The share of Al replaced by Ga is sought at which the mean nearest-neighbour distance of AlP (zinc blende) comes to 2.371 Å, to within 0.001 Å. Runs use PET-MAD-S 1.6 with UPET. The entries for this crystal cover 0, 25, 50, 75 and 100 % and no other settings.

First run: 50 %, giving 2.365 Å.
This is too low, and one run does not show which way to go, so a second run is made at 0 %. It gives 2.371 Å.
This is within the tolerance of the target, and the search ends after two runs.